## A survey of crystals with the Heusler structure for a prescribed transverse speed of sound

Among 12 crystals with the Heusler structure, a crystal is sought with a transverse speed of sound of 3.382 km/s, within a tolerance of 0.090 km/s. The transverse speed of sound of each candidate is calculated in turn with r2SCAN, using VASP. The table below gives the mean atomic mass of every candidate, which is known in advance.

| candidate | mean atomic mass (u) |
|---|---|
| FeCo2Pb | 95.23 |
| NbAlFe2 | 57.89 |
| AlGaCo2 | 53.64 |
| AlGaRu2 | 74.71 |
| V2FeW | 85.39 |
| TiAlNi2 | 48.06 |
| LaCdHg2 | 163.12 |
| FeNi2Sb | 73.75 |
| MnCo2Sb | 73.64 |
| TaAlFe2 | 79.91 |
| VAlFe2 | 47.40 |
| TiTaRu2 | 107.74 |

Previous results for crystals with the Heusler structure indicate that the transverse speed of sound is mostly lower where the mean atomic mass is higher. This relation informs the selection.

1. The search begins with TaAlFe2, whose transverse speed of sound is calculated to be 3.916 km/s.
2. Being too high, this value points to a crystal with a higher mean atomic mass. FeCo2Pb, with 95.23 u, is calculated next and gives 2.262 km/s.
3. The last two results, joined by a straight line, point to a mean atomic mass of about 84.86 u. This is best matched among the remaining candidates by V2FeW (85.39 u), for which the value is 3.322 km/s.

With this value, the crystal meets the target of 3.382 km/s and the search is complete after three runs.